At which share of B replaced by Al does the ionisation energy of BN (single layer) come to 6.447 eV, within 0.020 eV? Calculations with HSEsol, performed in VASP 6.6.1, are used to answer this. All crystal structures had been relaxed with PBE before the present calculations were made. Calculations are available only at the following settings: 0, 25, 50, 75 and 100 %.

The starting point is 0 %. The result there is 6.690 eV. With the first run at the limit of the range giving too high a value, the remaining settings all lie on one side of it. Of these, 50 % is taken next. The result is 6.295 eV.

Using a linear estimate from the last two runs, the target lies at about 31 %. The nearest available setting, 25 %, gives 6.459 eV. This satisfies the tolerance, and the search is concluded.